## Steering the minimum optical phonon frequency of TaN (WC type) with the strain along [1-100] under uniaxial stress

The goal is to find the strain along [1-100] under uniaxial stress at which the minimum optical phonon frequency of TaN (WC type) comes to 507.9 cm⁻¹, give or take 1.0 cm⁻¹. The tool for this is PBEsol, run in VASP. The calculations could be run only at 0, +0.75, +1.5 and +2.25 %.

The search begins at +1.5 %, which gives 516.3 cm⁻¹. Too high, then. One point alone does not reveal the direction, so the next run is at +0.75 %. It returns 524.0 cm⁻¹.

By a linear estimate, the target lies near +2.32 %. The next run uses the closest setting, +2.25 %. It returns 508.4 cm⁻¹. It lies within the tolerance of the target. No further run is needed.